Which of the 14 crystals of space group I4_1/amd reaches a band gap of 1.45 eV, within 0.20 eV? We answer this by calculating candidates one at a time with PBEsol in VASP 6.6.1.

Previous calculations supply the mean nearest-neighbour distance of each candidate. They are summarised in the following table.

```
candidate,mean nearest-neighbour distance (Å)
YPO4,1.673
IrO2,1.982
CuCl,2.113
MoO2,1.998
Mg2AgSn2,2.812
TiV,2.664
YAsO4,1.805
LiInSe2,2.689
CdNi2O4,1.966
LiAg,2.767
ThGeO4,1.861
YSbO4,1.954
ScGaN2,2.065
LuVO4,1.793
```

Earlier results for crystals of space group I4_1/amd show that those with a larger mean nearest-neighbour distance mostly have a smaller band gap. We use this to guide the choice of candidates.

Our first calculation was for YAsO4. Its band gap is 3.79 eV. That is too high, so the next candidate should have a larger mean nearest-neighbour distance. We chose CuCl, whose mean nearest-neighbour distance is 2.113 Å, and it gives 1.43 eV. This crystal meets the target within the tolerance, so no further candidates were needed after two runs.